I wanted to find out which of 11 crystals of four elements had a minimum direct gap of 2.09 eV, within 0.10 eV. The candidates were calculated one at a time with HSE06@PBE in GPAW. For the geometry, structures that had previously been relaxed with PBE were used.

The known mean atomic mass of the candidates is listed in the next table.

| candidate | structure | mean atomic mass (u) |
|---|---|---|
| AlGa2SbP2 | I-4m2 | 58.36 |
| SrLi4Te2Br2 | P4/mmm | 58.93 |
| Ca4TeCI2 | C2/m | 69.22 |
| Zr2Pt2SiGe | R3m | 112.22 |
| CsLiTa2O6 | Amm2 | 59.77 |
| YAlInN3 | Cm | 45.45 |
| SrSn2PbO6 | P4/mmm | 62.82 |
| MgHfAl2O6 | R32 | 35.28 |
| La2AlBiO6 | P-6m2 | 60.98 |
| GaHgTeSe | C2 | 119.22 |
| Li4ZrS3O | Cmc2_1 | 25.68 |

Earlier results for crystals of four elements showed that those with a higher mean atomic mass mostly had a smaller minimum direct gap, and this was used to guide the choice of candidates. I started with Li4ZrS3O, which gave 3.87 eV. To bring the value down, a candidate with a higher mean atomic mass was needed. The choice was La2AlBiO6, at 60.98 u, and its result was 3.77 eV. This was too high, so a crystal with a higher mean atomic mass was chosen next: GaHgTeSe, whose mean atomic mass was 119.22 u. It gave 1.70 eV. The last two results, joined by a straight line, pointed to a mean atomic mass of about 108.25 u. The next candidate was therefore Zr2Pt2SiGe, with 112.22 u, and it gave 2.06 eV. This crystal was therefore the one sought, found after four runs.